### Locating a required shear modulus among crystals that contain platinum

With SevenNet-l3i5 in SevenNet, 10 crystals that contain platinum are calculated one at a time until a shear modulus within 2 GPa of 73 GPa is found.

Values of formation energy from earlier calculations are given for all candidates in the table below.

| candidate | formation energy (eV/atom) |
|---|---|
| Co4NiCu2Pt (P2/m) | 0.0331 |
| NiPdPt2Ge4 (Pm) | -0.4469 |
| NiPdPt2Si4 (Pm) | -0.6089 |
| Fe2Co5NiPt8 (I-42m) | -0.0921 |
| NiPdPt2 (Pmmm) | 0.0004 |
| FeNiPt2 (P-6m2) | -0.0155 |
| Cd2AuPtGe2 (R-3m) | -0.2299 |
| TiAlPtW (P4mm) | -0.5566 |
| MnFeNi9Pt (Amm2) | -0.0769 |
| Co6NiPt (P-6m2) | -0.0207 |

For crystals that contain platinum, previous results show that the shear modulus is mostly higher where the formation energy is higher. The next candidate is chosen with this in mind.

Candidate 1: TiAlPtW. Result: 62 GPa. The result falls short of the target. The next candidate therefore has a higher formation energy: NiPdPt2Ge4 (-0.4469 eV/atom), which gives 28 GPa. Against the rule of thumb, NiPdPt2Ge4 lies further from the target than before. The formation energy evidently does not decide the matter alone, and the search goes on. Since the value lies below the target, Co4NiCu2Pt is chosen for its higher formation energy of 0.0331 eV/atom. Its result is 72 GPa. This is the crystal that was sought, and the search ends.